Among 8 crystals of space group P3m1 that contain sulfur, I want the one whose elastic constant C11 comes to 33.77 GPa within 1.00 GPa. The elastic constant C11 is calculated with MACE-MPA-0 in MACE, candidate by candidate. Earlier calculations give the following mean nearest-neighbour distance for the candidates:

```
candidate,mean nearest-neighbour distance (Å)
Cd3TeSeS,2.67
Sr3SiS,3.05
Hg3TeSeS,2.70
Zn2Cd2TeS3,2.47
Zn3TeSeS,2.46
Zn6TeSe2S3,2.41
InAgSO,2.35
Cu4Te2SeS,2.39
```

In earlier results for crystals of space group P3m1 that contain sulfur, mean nearest-neighbour distances and elastic constants C11 mostly move in opposite directions, a larger mean nearest-neighbour distance with a lower elastic constant C11. That guides which candidate I try.

For Cu4Te2SeS, the first candidate, the elastic constant C11 is 66.83 GPa.

Since the value is too high, I pick Cd3TeSeS, whose mean nearest-neighbour distance is larger at 2.67 Å. Result: 61.19 GPa.

That is above the target. I move to a larger mean nearest-neighbour distance and take Sr3SiS (3.05 Å), which gives 33.25 GPa.

That is the one. I stop here.